The runs below seek the biaxial strain in the (11-20) plane at which Al3GaO6 (R3) has a strain normal to the plane of -0.97 %, within 0.10 %. All of them were carried out with PBEsol in VASP. Calculations in this data set can be run only at -1.5, -0.75, +0.75 and +1.5 %, and no intermediate settings are available.

At +0.75 %, the starting point, the calculation yields -0.48 %. The value so far was too high, and since a crystal that is stretched in a plane usually gets thinner across it, the search moved to +1.5 %, which gave -0.95 %. With this the search was complete, since the result is within the tolerance.